## Lattice parameter a of NbO2 (rutile) as a function of pressure

Task: find the pressure at which NbO2 (rutile) has a lattice parameter a of 4.9924 Å, give or take 0.0020 Å. Each run uses SevenNet-l3i5 in SevenNet. Only a fixed set of settings is allowed: 0, 2, 4, 6 and 8 GPa.

A first calculation at 0 GPa gives 5.0117 Å. The result so far is too high. Physics gives a guide here: pressure usually shortens the lattice parameters. Following it, we choose 2 GPa and obtain 4.9994 Å. A linear estimate from the last two points puts the target near 3.1 GPa. We run at 4 GPa, the closest setting on offer, and get 4.9880 Å. Settings 2 GPa and 4 GPa sit next to each other. Their results lie either side of 4.9924 Å. Neither falls within the tolerance. The best available is 4 GPa, at 4.9880 Å. Drawing a line between the two results gives about 3.2 GPa.